**Crystals of 5 elements: selection by mean nearest-neighbour distance**

This search looks for a crystal among 12 crystals of 5 elements whose mean nearest-neighbour distance comes to 2.7091 Å, to within 0.0200 Å. Each is calculated in turn with r2SCAN in GPAW 26.7.0. Known mean atomic mass for each candidate:

```
candidate      structure  mean atomic mass (u)
CsRbPdIBr5          Imm2                    95
TiGeSn2Se4S4          C2                    67
CdCu4HgSi2O8          Pm                    47
Ba4Zr2HfTiO12       I4mm                    58
TaNbW2Si6Ge2          Pm                    80
K2HgSnTe2S2         Fmm2                    90
Rb2SnI4BrCl         I4mm                   101
ZnCuAgGeS4           I-4                    55
Ge2Sn6Te2Se5S         Pm                    96
Al2In3AsP2N2          Pm                    56
Al4NiCuRhRu           Pm                    54
AlInCuAuTe4          I-4                   114
```

Earlier results for crystals of 5 elements show that a higher mean atomic mass mostly comes with a larger mean nearest-neighbour distance. This guides the choice of candidate.

CsRbPdIBr5 is run first and gives 2.8118 Å.

Result too high. Next candidate K2HgSnTe2S2, mean atomic mass 90 u, lower than before. Result 2.6967 Å.

This crystal is the one the search was looking for.